**Finding the biaxial strain in the (110) plane that gives GaInN2 (P-4m2) a target density**

Which biaxial strain in the (110) plane gives GaInN2 (P-4m2) a density of 6.449 g/cm³, to within 0.010 g/cm³? Runs with PBE in VASP 6.6.1 settle the question. Only the settings -2, -1, 0, +1 and +2 % are available for runs.

Run one uses 0 % and returns 6.391 g/cm³.
The current value is too low. From physics we know that stretching a crystal usually lowers its density, so -1 % is the sensible next choice. It yields 6.446 g/cm³.
With this result the search is complete.